**Screening of crystals of space group P3m1 that contain nitrogen by band gap**

Which of 11 crystals of space group P3m1 that contain nitrogen has a band gap of 1.630 eV, within 0.090 eV? The band gap is calculated for one candidate at a time, with HSE06 in VASP. The geometries were taken from an earlier relaxation with PBEsol.

The following table gives the known mean atomic mass of each candidate.

| candidate | mean atomic mass (u) |
|---|---|
| AlIn5N6 | 57.1 |
| Ga4SbAsN2 | 62.9 |
| AlIn2Sb2N | 85.7 |
| Ga8AsN7 | 45.7 |
| Al2In4Sb3N3 | 76.7 |
| InBAsN | 53.6 |
| Al2Ga3InN6 | 38.5 |
| Al2InBN4 | 29.5 |
| ScAl2InN4 | 33.7 |
| Al3P2N | 26.2 |
| AlB3P2N2 | 18.7 |

The choice was guided by earlier results for crystals of space group P3m1 that contain nitrogen, in which the band gap is mostly smaller where the mean atomic mass is higher. ScAl2InN4 is calculated first. A band gap of 2.707 eV is obtained. A crystal with a higher mean atomic mass is required, as the last value is too high. AlIn5N6, whose mean atomic mass is 57.1 u, yields 1.055 eV. A straight line through the last two results puts the target at a mean atomic mass of about 49.0 u. Of the remaining candidates, Ga8AsN7 comes closest (45.7 u), and it gives 1.614 eV. The target of 1.630 eV is matched within the tolerance by this crystal, and the search was closed after three runs.